The task is to find, among 12 crystals of space group R3m, one with a density of 5.050 g/cm³, give or take 0.200 g/cm³. Each candidate is calculated in turn with MACE-MPA-0 in MACE.

The mean atomic mass of each candidate is known in advance, as the table shows:

| candidate | mean atomic mass (u) |
|---|---|
| LaLuCO | 85.47 |
| Mg4Te2SeS | 57.93 |
| ZrHfPb2O6 | 78.01 |
| Al3In2N5 | 38.06 |
| TiNb2Co7Mo3 | 71.85 |
| KNbO3 | 36.00 |
| AlB3P2N2 | 18.67 |
| In4CdAs4O | 88.74 |
| CdGeN2 | 53.26 |
| Ga4CdAs4Se | 77.00 |
| Li2ZrAlBO6 | 21.72 |
| Zr2AuIrSn2 | 134.84 |

Past calculations on crystals of space group R3m point to a trend. A higher mean atomic mass mostly comes with a higher density. This guides the choice of candidates.

The first candidate is TiNb2Co7Mo3. Its density comes out at 9.105 g/cm³. This is above the target. A candidate with a lower mean atomic mass should help, and AlB3P2N2 has one, at 18.67 u. Its result is 3.142 g/cm³. By a linear estimate, the target sits at a mean atomic mass of about 35.69 u. The best match left is KNbO3, whose mean atomic mass is 36.00 u. The calculation gives 4.356 g/cm³. Following a straight line through the last two points leads to a mean atomic mass of about 45.91 u. Among the remaining crystals, CdGeN2 is closest, at 53.26 u. It yields 6.274 g/cm³. The last two results define a straight line. It reaches the target at a mean atomic mass of roughly 42.25 u. Al3In2N5, at 38.06 u, is the nearest candidate left, and it gives 5.001 g/cm³. The result falls within the tolerance. This is the crystal the search set out to find.